Calculations with MACE-MPA-0 in MACE are used to find the biaxial strain in the (001) plane at which the in-plane stress of Si3GeSn2 (Imm2) comes to -1.5 GPa, to within 0.1 GPa. Calculations are available only at -2, -1, +1 and +2 %.

Starting at -1 %, the calculation gives -0.7 GPa.

Because more stretching needs more tensile stress, a value that is too high points to -2 % as the next setting. This run gives -1.5 GPa.

This satisfies the tolerance. The search therefore ends, having required two runs in total.